## A chosen change in volume per atom sought among point defects in crystals that contain tungsten

Target: a change in volume per atom of −0.802 % within 0.100 %, among 8 point defects in crystals that contain tungsten. Each candidate is calculated in turn with r2SCAN+D3(BJ) in VASP 6.6.1.

The distance to the site's neighbours of the candidates, from earlier calculations:

| candidate | crystal structure | defect | mean distance to neighbours (Å) |
|---|---|---|---|
| WMo3Se8 | P-6m2 | In-doped, cell of 36 atoms | 2.73 |
| W4TeSe4S3 | P3m1 | Bi-doped, cell of 36 atoms | 2.88 |
| W2Te2SeS | P3m1 | Cl-doped, cell of 24 atoms | 2.56 |
| WMoSe4 | P-6m2 | As-doped, cell of 24 atoms | 2.52 |
| TaWSeS3 | P3m1 | Cl-doped, cell of 24 atoms | 2.49 |
| W4Te3Se5 | Cm | 10% P | 2.39 |
| W4Se3S5 | Pm | 12.5% V | 2.40 |
| WMoSeS3 | P3m1 | Bi-doped, cell of 24 atoms | 2.63 |

Among point defects in crystals that contain tungsten, those with a larger distance to the site's neighbours have mostly had a larger change in volume per atom in earlier results, which guides the search.

The first candidate, In-doped WMo3Se8, gives 2.159 %.

Above the target, so a smaller distance to the site's neighbours is tried next. As-doped WMoSe4, at 2.52 Å, gives −0.795 %.

Close enough to −0.802 %, so this is the crystal sought.